The aim was to find the biaxial strain in the (0001) plane that brings the mean nearest-neighbour distance of Ti3TaSe8 (P-3m1) to 2.5803 Å, within a tolerance of 0.0010 Å, on the basis of PBE+D3(BJ) calculations carried out in VASP 6.6.1. Runs can be carried out only at 0, +1.2, +2.4 and +3.6 %, with no intermediate settings.

Starting at 0 %, we obtain 2.5539 Å.

It is known that stretching a crystal usually moves its atoms apart. As the value reached so far is too low, the search moves to the side this points to, where +1.2 % gives 2.5623 Å.

A straight line through the last two runs reaches the target at about +3.8 %. The nearest available setting is +3.6 %, which gives 2.5803 Å.

The value is within the tolerance, which ends the search.